The aim was to find the biaxial strain in the (0001) plane at which the maximum atomic spin moment of FeNi (R-3m) reached 2.481 μB within 0.004 μB. This was determined from PBE calculations in FLEUR. All crystal structures had been relaxed with PBEsol before these calculations. The grid of settings comprised 0, +0.5, +1 and +1.5 % only.

The first run, at 0 %, gave 2.421 μB. The starting run was made at the end of the available range, and its value was too low. Only settings on one side were left, and +0.5 % was tried next. It gave 2.453 μB. A straight line through the last two runs reached the target at about +0.94 %. The nearest available setting was +1 %, which gave 2.482 μB. The value was within the tolerance, and the search was complete after three runs.